The goal is a minimum direct gap of 1.79 eV, to within 0.09 eV, among 14 crystals of three elements. Candidates are calculated one after another with WC in ABINIT. Before the property calculations, each structure was relaxed with HSE06.

For all candidates, the mean atomic mass is known in advance:

| candidate | structure | mean atomic mass (u) |
|---|---|---|
| InAlN2 | P3m1 | 42.5 |
| InAlSb2 | P3m1 | 96.3 |
| AuIrS2 | R-3m | 113.3 |
| Nb2MoO8 | Cmm2 | 37.3 |
| SrB2C2 | I4/mcm | 26.7 |
| SrCu2O2 | I4_1/amd | 49.3 |
| GaCuS2 | R-3m | 49.3 |
| Si2N2O | Cmc2_1 | 20.0 |
| AlInAs2 | P3m1 | 72.9 |
| GaCuO2 | R-3m | 41.3 |
| SrSnO3 | Imma | 50.9 |
| GaAgTe2 | I-42d | 108.2 |
| KNbO3 | P4mm | 36.0 |
| AuIrTe2 | R-3m | 161.1 |

Among crystals of three elements, a higher mean atomic mass has mostly gone with a smaller minimum direct gap in earlier results, and the search uses this. Starting with GaCuS2, the minimum direct gap comes out at 1.34 eV. Since that is too low, KNbO3, with a lower mean atomic mass of 36.0 u, is next. Result: 2.50 eV. A straight line through the last two results puts the target at a mean atomic mass of about 44.1 u. Nearest among the rest is InAlN2 (42.5 u), which gives 0.96 eV. The result is below the target. We move to a lower mean atomic mass and take Nb2MoO8 (37.3 u), which gives 1.85 eV. It meets the target 1.79 eV, and the search ends with this crystal.